I wanted to find the thickness of a film with (111) faces at which the mean nearest-neighbour distance of Ta (bcc) reaches 2.632 Å, within 0.005 Å, using EAM calculations in LAMMPS 22 Jul 2025. Only the settings 4.7, 6.6, 8.5 and 10.4 Å are open to me for calculations.

At 8.5 Å, the first result was 2.726 Å.
The value is above the target. To find the direction, I tried 6.6 Å, which gave 2.700 Å.
I continued in the same direction to 4.7 Å, since the previous step had not gone far enough. It gave 2.631 Å.
The result lies within the tolerance of the target, so no further runs are needed.

I summarize the runs in the table that follows, keeping the order in which they were run.

<table>
<tr><th>thickness (Å)</th><th>mean nearest-neighbour distance (Å)</th></tr>
<tr><td>8.5</td><td>2.726</td></tr>
<tr><td>6.6</td><td>2.700</td></tr>
<tr><td>4.7</td><td>2.631</td></tr>
</table>